## A worked search: matching a target effective hole mass among crystals that contain fluorine

We want to find, among 12 crystals that contain fluorine, a crystal with an effective hole mass of 1.435 mₑ, allowing 0.100 mₑ either way. The effective hole mass is calculated for one candidate after another with PBE+D3(BJ) in VASP.

Earlier calculations give the minimum direct gap for every candidate, as shown in the following table.

```
candidate   structure  minimum direct gap (eV)
KYI2F2            R3m                     0.74
LiSbNF            R3m                     2.16
Ca2CdSnF8        P4mm                     3.27
LiInH2F2          R3m                     2.82
HfI2F2           Cmmm                     1.61
TiBr2F2          Cmmm                     0.67
CaF2         fluorite                     7.49
LiPNF             R3m                     2.17
SF4        P2_12_12_1                     4.65
LiBiNF            R3m                     1.74
LuCuH2F2          R3m                     1.87
LiAsNF            R3m                     2.41
```

Earlier results for crystals that contain fluorine show that those with a larger minimum direct gap mostly have a larger effective hole mass. We can use this to guide our choice.

We start with KYI2F2. The calculation gives 0.784 mₑ.

To bring the value up toward the target, we try LiSbNF, with a larger minimum direct gap of 2.16 eV. The result is 1.669 mₑ.

A linear estimate from the last two results suggests a minimum direct gap of about 1.78 eV. Among the crystals still left, LiBiNF is nearest, at 1.74 eV. Its result is 1.363 mₑ.

This crystal matches the target closely enough, and the search is complete.